We want to find, among 12 point defects in crystals that contain lithium, one whose substitution energy is 3.3 eV to within 0.3 eV. Each candidate is calculated in turn with PBEsol in the unnamed plane-wave code.

For each candidate the change in volume per atom is already known from earlier calculations. These values are collected below.

| candidate | crystal structure | defect | change in volume (%) |
|---|---|---|---|
| Li4In2CoCu | R3m | Ni-doped, cell of 32 atoms | −1.63 |
| LiPd2Sn | Heusler | Au-doped, cell of 32 atoms | 1.17 |
| LiO | P6_3/mmc | Be-doped, cell of 32 atoms | 1.71 |
| Ac4LiHgGe2 | R-3m | Zn-doped, cell of 32 atoms | −0.77 |
| LiLaTi2O6 | Pmm2 | Nb-doped, cell of 40 atoms | 0.82 |
| LiNbO3 | R-3 | P-doped, cell of 40 atoms | 6.64 |
| LiGeBO4 | I-4 | Mg-doped, −1.2% biaxial strain in the (001) plane, cell of 56 atoms | 0.92 |
| Li4TiNb3 | R-3m | Cu-doped, −1% biaxial strain in the (111) plane, cell of 32 atoms | −0.26 |
| Li7TaO6 | R3 | S-doped, cell of 56 atoms | 3.80 |
| LiAgTcCl6 | R3 | Zn-doped, cell of 36 atoms | 0.80 |
| Li2MnO3 | C2/m | P-doped, cell of 36 atoms | 4.78 |
| Li2NbBiO6 | R3 | Pb-doped, cell of 70 atoms | 2.29 |

Earlier results for point defects in crystals that contain lithium show that those with a larger change in volume per atom mostly have a higher substitution energy. This guides the choice of the next candidate. For Be-doped LiO, the first candidate, the result is −1.0 eV. This is too low, so we turn to a crystal with a larger change in volume per atom: P-doped Li2MnO3, with 4.78 %. It gives 6.4 eV. Following a straight line through the previous two results leads to a change in volume per atom of about 3.49 %, so the next candidate is S-doped Li7TaO6, at 3.80 %. It gives 3.2 eV. The result agrees with 3.3 eV within the tolerance, so this is the crystal that was sought.